Here the task is to find which biaxial strain in the (0001) plane gives MoSeS (P6_3mc) a minimum direct gap of 1.902 eV, within 0.010 eV, and HSE06@PBE calculations in GPAW 26.7.0 do the work. The starting point is a set of structures relaxed with PBE+D3(BJ), a different method from the one behind these results. What we have to work with is a fixed set of settings, namely 0, +0.75, +1.5 and +2.25 %.

Beginning at 0 %, the result is 2.092 eV. The first run lay at the limit of the available settings, and its value is too high. Of the settings left, +0.75 % is taken next. The result is 1.998 eV. Following a straight line through the last two results lands us near +1.52 %. Running at the closest setting, +1.5 %, we get 1.906 eV. This lands close enough to 1.902 eV, so we are done after three runs.